The target is a strain normal to the plane of 2.38 % for TaCuS2 (P6_3mc), with an accepted deviation of 0.20 %. The required biaxial strain in the (0001) plane is found from a series of PBE calculations in VASP. The available settings are limited to -3, -1.5, +1.5 and +3 %, and no runs are possible at other values.

The first run is made at −1.5 % and gives 1.09 %.

The next setting is −3 %, since the value so far is too low and a crystal that is stretched in a plane usually gets thinner across it. The run with −3 % returns 2.27 %. This is within the tolerance around the target of 2.38 %, and the search is ended after two runs.